The task is to find, among 13 crystals that contain titanium, one with a formation energy of -0.838 eV/atom, to within 0.060 eV/atom. Each candidate needs its own PET-OMat-S calculation in UPET. The following table shows, for each candidate, the mean nearest-neighbour distance that earlier calculations report.

| candidate | mean nearest-neighbour distance (Å) |
|---|---|
| TiAs (zinc blende) | 2.4931 |
| TiNb2N3 (P-3m1) | 2.1743 |
| TiZn2 (I4/mmm) | 2.7338 |
| Ti2CN (Imm2) | 2.1546 |
| ZrHf2Ti5N4 (Amm2) | 2.1229 |
| Zr3Ti2N5 (I4/mmm) | 2.2011 |
| Ti2CoCu (P4mm) | 2.5496 |
| TiAg3 (P6_3/mmc) | 2.8889 |
| TiCoNiSi6 (I4mm) | 2.3565 |
| TiMo2N3 (P6_3/mmc) | 2.1606 |
| ZrTi2WN4 (P-3m1) | 2.1743 |
| ZrTi2N3 (Cmcm) | 2.1365 |
| Ti3Co2PtSi2Ge (Amm2) | 2.4179 |

The choice follows a trend from earlier results for crystals that contain titanium. Where the mean nearest-neighbour distance is larger, the formation energy is mostly higher as well.

You start with Ti3Co2PtSi2Ge, which gives -0.776 eV/atom. To bring the value down, you take TiCoNiSi6, with a smaller mean nearest-neighbour distance (2.3565 Å), and obtain -0.374 eV/atom. TiCoNiSi6 goes against the rule of thumb and takes the value further from the target. Clearly the mean nearest-neighbour distance alone does not decide, and you carry on. Since the value exceeds the target, TiMo2N3 comes next, with a smaller mean nearest-neighbour distance of 2.1606 Å. It gives -0.835 eV/atom. The value is close enough to -0.838 eV/atom, so this crystal is the answer.